### Searching crystals of space group Cm that contain nitrogen for a target band gap

There are 11 crystals of space group Cm that contain nitrogen to choose from. We want a band gap of 0.41 eV, with a tolerance of 0.06 eV. GPAW computes one candidate at a time with PBE. The structures used here come from a relaxation with PBEsol. Below, each candidate appears with its known mean atomic mass.

```
candidate   mean atomic mass (u)
YSc2Al3N6                   28.7
AlGaIn4N6                   53.3
YSc2Ga3N6                   39.3
YSc2In3N6                   50.6
YSc4Ga2N7                   36.2
Al3Ga3InN7                  35.9
ZrHf5Al2N2                 106.6
Y3Sc2GaN6                   42.5
Al2GaInN4                   36.8
YScGaN3                     40.9
ZnGe2SnN4                   48.2
```

For crystals of space group Cm that contain nitrogen, mean atomic masses and band gaps mostly move in opposite directions in earlier results. So a higher mean atomic mass points to a smaller band gap. The choice follows this rule.

We start with YSc4Ga2N7. The result is 0.62 eV. This is too high. So a crystal with a higher mean atomic mass comes next. That is Y3Sc2GaN6, with a mean atomic mass of 42.5 u. It gives 0.44 eV. This crystal is the one we were looking for. The search ends.